A screen of point defects in crystals that contain aluminium by maximum gap near the Fermi level

The question is which of 12 point defects in crystals that contain aluminium has a maximum gap near the Fermi level of 1.11 eV, within 0.10 eV. To answer it, the maximum gap near the Fermi level is calculated with PBE+D3(BJ) in VASP, one candidate after the other.

Earlier calculations give the distance to the site's neighbours for every candidate, as shown in the table.

<table>
<tr><th>candidate</th><th>crystal structure</th><th>defect</th><th>mean distance to neighbours (Å)</th></tr>
<tr><td>AlPS4</td><td>P-42c</td><td>Sn-doped, cell of 24 atoms</td><td>2.59</td></tr>
<tr><td>AlN</td><td>rock salt</td><td>C-doped, cell of 32 atoms</td><td>2.02</td></tr>
<tr><td>Al3AsP2</td><td>P3m1</td><td>Sb-doped, cell of 48 atoms</td><td>2.57</td></tr>
<tr><td>AlBPN</td><td>P-6m2</td><td>Pb-doped, cell of 36 atoms</td><td>2.07</td></tr>
<tr><td>Li2AlInS4</td><td>I-4</td><td>Ga-doped, cell of 32 atoms</td><td>2.30</td></tr>
<tr><td>Al3NO3</td><td>R-3m</td><td>C-doped, cell of 28 atoms</td><td>1.96</td></tr>
<tr><td>Al2Cu2Bi2S3Cl8</td><td>P6_3/m</td><td>Sb-doped, cell of 34 atoms</td><td>2.61</td></tr>
<tr><td>AlBN2</td><td>Cm</td><td>16.7% Zn</td><td>1.95</td></tr>
<tr><td>AlClO</td><td>Pmmn</td><td>P-doped, cell of 24 atoms</td><td>2.40</td></tr>
<tr><td>InAlN2</td><td>P3m1</td><td>S-doped, cell of 48 atoms</td><td>2.40</td></tr>
<tr><td>Al2Se2BrCl</td><td>Pmm2</td><td>6.25% Sb, −1.2% biaxial strain in the (001) plane</td><td>2.68</td></tr>
<tr><td>Al4TeSe2S</td><td>P3m1</td><td>Si-doped, +0.75% biaxial strain in the (0001) plane, cell of 32 atoms</td><td>2.43</td></tr>
</table>

Among point defects in crystals that contain aluminium, a larger distance to the site's neighbours mostly goes with a smaller maximum gap near the Fermi level, according to earlier results. The search uses this to choose the next candidate.

1. The first candidate is Al2Se2BrCl with 6.25% Sb, and its maximum gap near the Fermi level comes out as 0.53 eV.
2. This is too low, so a crystal with a smaller distance to the site's neighbours is tried next: Sb-doped Al3AsP2, whose distance to the site's neighbours is 2.57 Å. It gives 1.35 eV.
3. A linear estimate from the last two results places the target near a distance to the site's neighbours of 2.60 Å. The closest remaining candidate is Sb-doped Al2Cu2Bi2S3Cl8 (2.61 Å), which yields 1.16 eV.

With this result, the search has found its crystal after three runs.